The goal is a minimum direct gap of 3.268 eV for Ba2TiSnO6 (P4/mmm), within 0.006 eV. The setting varied is the biaxial strain in the (110) plane. Calculations use SCAN in VASP. Structure relaxation was done in a separate step with r2SCAN. Runs are possible only at the following settings: -2, -1, 0, +1 and +2 %.

A first calculation is made at 0 %. It returns 3.256 eV. Since the value is too low, the setting has to change. Which way to change it is unknown after one run. The run at +1 % gives 3.158 eV. The last step went in the wrong direction. The next run is at -2 %, on the other side. It gives 3.294 eV. Fitting a straight line to the last two runs gives an estimate of -1.4 %. The run is made at -1 %, the nearest available setting. The result is 3.271 eV. The target of 3.268 eV is reached within the tolerance. The search stops after four runs.